The search covers 14 crystals of space group Cm that contain sulfur and looks for a longitudinal speed of sound of 2.772 km/s within 0.080 km/s. Each candidate is calculated in turn with PBEsol in the unnamed plane-wave code.

Known mean atomic mass for all candidates:

| candidate | mean atomic mass (u) |
|---|---|
| CdCu2SnSe3S | 78.4 |
| Al3GaTe2S4 | 53.4 |
| ZnCu2SiSeS3 | 49.5 |
| ZnHg3Te2SeS | 129.2 |
| GaCd2AgSeS3 | 72.2 |
| CaCu2SiSeS3 | 46.3 |
| Ge6Te2Se3S | 80.0 |
| Zn3Ga3Sb2AsS3 | 68.3 |
| CdCu2SnSeS3 | 66.7 |
| ZnAg2SnSe3S | 83.6 |
| ZnHg3Te2S2 | 123.3 |
| CdAg2PbTeS3 | 94.9 |
| Mg2Cd2SeS3 | 56.1 |
| Na2LiTaSe3S | 62.9 |

For crystals of space group Cm that contain sulfur, the longitudinal speed of sound is mostly lower where the mean atomic mass is higher, according to earlier results. The next candidate is chosen on this basis. Starting with Na2LiTaSe3S, the result is 2.226 km/s. The result lies below the target, so the search moves to a lower mean atomic mass. CaCu2SiSeS3, at 46.3 u, gives 4.898 km/s. A straight line through the last two results puts the target at a mean atomic mass of about 59.5 u. Of the remaining candidates, Mg2Cd2SeS3 comes nearest (56.1 u) and gives 4.544 km/s. After three runs, the search stops with no crystal found. The results and the guiding rule place the required mean atomic mass between 56.1 u and 62.9 u. None of the remaining candidates lies there, and the nearest value obtained is 2.226 km/s, for Na2LiTaSe3S.